**A search for a given mean nearest-neighbour distance among crystals of space group Pm that contain silicon**

Using GPAW with PBEsol, candidates from 9 crystals of space group Pm that contain silicon are calculated one by one until the mean nearest-neighbour distance matches 2.543 Å within 0.020 Å.

The following table gives the mean atomic mass, which is known in advance for all candidates:

| candidate | mean atomic mass (u) |
|---|---|
| ZrSi7Ge3C5 | 35 |
| CoNiPd2Si2Ge2 | 66 |
| HfV3Si4 | 55 |
| Si3Ge2SnN8 | 33 |
| Si6GeC | 32 |
| Si4Ge3Sn | 56 |
| ZrTa3Si3Ge | 99 |
| TaNb2PdSi4 | 73 |
| HfTi2TaSi8 | 57 |

To pick the next candidate, we use a trend seen in earlier results for crystals of space group Pm that contain silicon: a higher mean atomic mass mostly comes with a larger mean nearest-neighbour distance. As a first candidate, HfV3Si4 gives 2.453 Å. The result is too low, so the search moves to a higher mean atomic mass. For CoNiPd2Si2Ge2, with 66 u, the value is 2.358 Å. The result for CoNiPd2Si2Ge2 moved away from the target, against the rule of thumb, so mean atomic mass is not all that counts. The search goes on. Since the result is too low, we pick a crystal with a higher mean atomic mass, namely TaNb2PdSi4 (73 u), and get 2.545 Å. Here the search ends, since this is the crystal we wanted.